We are looking for a crystal with an effective hole mass of 1.43 mₑ, within 0.06 mₑ, among 15 crystals of three elements. The effective hole mass of each candidate is calculated with mBJ in VASP, one by one. The crystal structures were relaxed beforehand with r2SCAN, a different method from the one used for these values.

From previous calculations, the candidates have these values of band gap:

```json
[
  {"candidate": "Ca3SiS", "structure": "Imma", "band gap (eV)": 1.0},
  {"candidate": "Cd2Pb3Se5", "structure": "C2/m", "band gap (eV)": 1.1},
  {"candidate": "Cu5Au3O4", "structure": "C2", "band gap (eV)": 0.5},
  {"candidate": "InBO3", "structure": "R-3c", "band gap (eV)": 4.9},
  {"candidate": "LaSc3O6", "structure": "Imm2", "band gap (eV)": 4.3},
  {"candidate": "GaInSe2", "structure": "I222", "band gap (eV)": 0.4},
  {"candidate": "AlGa5N6", "structure": "R3", "band gap (eV)": 3.4},
  {"candidate": "Zn3TeSe2", "structure": "P6_3mc", "band gap (eV)": 1.9},
  {"candidate": "V2ZnO6", "structure": "C2/m", "band gap (eV)": 2.7},
  {"candidate": "Sr3Nb2O8", "structure": "R-3m", "band gap (eV)": 5.6},
  {"candidate": "In3AsP2", "structure": "Pmm2", "band gap (eV)": 1.1},
  {"candidate": "Sc3AlN4", "structure": "P2_1/m", "band gap (eV)": 1.3},
  {"candidate": "AgSbS2", "structure": "C2/c", "band gap (eV)": 1.7},
  {"candidate": "Si7SnC8", "structure": "F-43m", "band gap (eV)": 2.2},
  {"candidate": "Al6GaP7", "structure": "Cm", "band gap (eV)": 2.4}
]
```

For crystals of three elements, earlier results show that band gap and effective hole mass tend to rise together: a larger band gap mostly means a larger effective hole mass. We use this to pick the next candidate.

Ca3SiS goes first, and its effective hole mass comes out at 1.10 mₑ.

That is too low, so the next pick has a larger band gap: AgSbS2, at 1.7 eV. It gives 1.41 mₑ.

With this result, the search is over: this is the crystal we wanted, found after two runs.